# Which biaxial strain in the (0001) plane yields the wanted volume per atom for CuAu5Sn6 (P-3m1)

The volume per atom of CuAu5Sn6 (P-3m1) should come to 23.37 Å³, within 0.02 Å³. The biaxial strain in the (0001) plane that achieves this is sought with SevenNet-l3i5 in SevenNet. The available settings are -1.6, -0.8, 0, +0.8 and +1.6 %, and nothing in between can be run.

The first run, at −0.8 %, gives 22.99 Å³.

Current value: too low. It is known that stretching a crystal usually gives it more volume. Accordingly, 0 % comes next and gives 23.09 Å³.

A straight line through the last two runs reaches the target near +2.24 %. The nearest available setting is +1.6 %, which gives 23.38 Å³.

Close enough to 23.37 Å³. The search stops after three runs.

The table gives every run, in order of execution.

| strain (%) | volume per atom (Å³) |
|---|---|
| −0.8 | 22.99 |
| 0 | 23.09 |
| 1.6 | 23.38 |